The aim is to find the pressure at which CuAu (P4/mmm) has a volume per atom of 14.01 Å³, within 0.06 Å³. The runs use PBE+D3(BJ) in CP2K 2026.2. The possible settings are 0, 5, 10 and 20 GPa. Values between them were not calculated.

The first run is made at 0 GPa. The result is 14.36 Å³.

The result so far was too high. Since pressure lowers the volume per atom, the next run used 10 GPa. It gave 13.64 Å³.

The last two runs define a straight line. It meets the target at about 4.9 GPa. The next run is at 5 GPa, the nearest setting. The result is 13.97 Å³.

This is close enough to the target. The search took three runs in all.

The following table summarizes the runs. Their order is the order in which they were made.

```
pressure (GPa)  volume per atom (Å³)
0                              14.36
10                             13.64
5                              13.97
```